The mean nearest-neighbour distance of Sn (diamond) is to be brought to 2.834 Å, within 0.001 Å, by varying the biaxial strain in the (001) plane. Each run is a PBEsol calculation in GPAW 26.7.0. Only the settings -1, -0.5, 0, +0.5 and +1 % are available for runs.

The first run, at 0 %, gives 2.824 Å. +1 % is chosen next, because the value is too low and stretching a crystal usually moves its atoms apart. It gives 2.834 Å. This meets the target: +1 % gives 2.834 Å, after two runs.